The task is to find the strain along [110] under uniaxial stress at which AlAs (zinc blende) has a volume per atom of 22.50 Å³, within 0.02 Å³. For this, calculations are made with PBEsol in VASP. The choice of settings is limited, since a run can be set up only at -3.6, -2.4, -1.2 and 0 %.

At -2.4 %, the first run gives 22.64 Å³. A value that is too high has been obtained. As stretching a crystal usually gives it more volume, the next run is made at -3.6 %. This run yields 22.50 Å³. The target is therefore met within the tolerance, and the search ends here after two runs.